How the pressure of Ge (diamond) depends on volume per atom: status of the search

I am looking for the volume per atom at which the pressure of Ge (diamond) comes to −3.8 GPa (within 0.4 GPa), using BLYP in the unnamed plane-wave code. For this question I am limited to the settings 22.521, 22.639, 24.568, 27.639 and 28.663 Å³, and I cannot place runs between them.

At 22.521 Å³ I get 7.7 GPa. The value so far was too high. Since a smaller volume means a higher pressure, I moved to 24.568 Å³, on the side this points to, and obtained 1.8 GPa. A straight line through the last two runs reaches the target at about 26.51 Å³. The nearest available setting is 27.639 Å³, which gives −3.1 GPa. The direction was right, but the step was too short. The next run, further on at 28.663 Å³, gives −4.0 GPa. Since this is within the tolerance, no further runs were needed.